# Finding the biaxial strain in the (001) plane that gives Si3GeO8 (Cmmm) a target volume per atom

The task was to determine at which biaxial strain in the (001) plane Si3GeO8 (Cmmm) has a volume per atom of 8.16 Å³ to within 0.02 Å³. I answered it with TPSS runs in VASP. My runs are restricted to a fixed set of settings, namely -1.6, -0.8, 0, +0.8 and +1.6 %.

I began with a run at −0.8 %, which gave 8.25 Å³. The value so far is too high. Since stretching a crystal usually gives it more volume, I moved to −1.6 %, which gave 8.16 Å³. The result lies within the tolerance of the target, so no further runs are needed.